### The strain along [100] under uniaxial stress needed for a set minimum direct gap of HfCd2Cu4SnS8 (Amm2)

For HfCd2Cu4SnS8 (Amm2), find the strain along [100] under uniaxial stress that gives a minimum direct gap of 0.43 eV, within 0.01 eV. Method PBEsol, program VASP. Choice of setting is restricted to -1.6, -0.8, 0, +0.8 and +1.6 %.

The first setting, 0 %, gives 0.40 eV. The result is too low. To find the direction, a run at +1.6 % follows: 0.35 eV.

By a linear estimate the target lies at about -0.96 %. Next run at -0.8 %, the nearest setting: 0.43 eV. The target of 0.43 eV is met within tolerance, so the search stops here.

The table lists each run in sequence.

| strain (%) | minimum direct gap (eV) |
|---|---|
| 0 | 0.40 |
| 1.6 | 0.35 |
| -0.8 | 0.43 |